### Searching crystals that contain sulfur for a wanted mean nearest-neighbour distance

Which of these 10 crystals that contain sulfur has a mean nearest-neighbour distance of 2.5119 Å, within 0.0070 Å? I answered this with PBEsol calculations in ABINIT 10.8.3, one candidate after another.

I already have the mean atomic mass for all candidates, as follows.

| candidate | mean atomic mass (u) |
|---|---|
| TaInS2 (P-6m2) | 89.97 |
| MgCd2S3 (P3m1) | 57.55 |
| ZrHfS4 (I-4m2) | 66.33 |
| MgPbSeS (Pmm2) | 85.63 |
| InPS4 (I-4) | 45.67 |
| La2SO2 (P-3m1) | 68.38 |
| MgZn2Se2S (I-4m2) | 57.51 |
| CdZnS2 (P-4m2) | 60.48 |
| CrS (NiAs type) | 42.03 |
| CdS (wurtzite) | 72.23 |

For crystals that contain sulfur, earlier results suggest that the mean nearest-neighbour distance is mostly larger when the mean atomic mass is higher. I pick the next candidate with this in mind.

1. I start with MgPbSeS, which gives 2.5945 Å.
2. To bring the value down I go to a lower mean atomic mass: La2SO2 at 68.38 u gives 2.5182 Å.

The result is close enough to 2.5119 Å, which makes this the crystal I was after.